The aim of this part is to find the pressure at which the minimum direct gap of Cu2Se (Pn-3m) reaches 1.59 eV, to within 0.01 eV, using PBEsol calculations in the unnamed plane-wave code. Only the settings 0, 1.5, 3 and 4.5 GPa were available for the runs.

I started with a run at 0 GPa, which gives 1.65 eV. Run one used an end setting and came out too high. That leaves settings on one side only. Next is 1.5 GPa, which gives 1.64 eV.

The previous step went the right way without getting far enough, and so the next run at 3 GPa, further on, gives 1.58 eV. This is close enough to the target of 1.59 eV, so the search ended after three runs.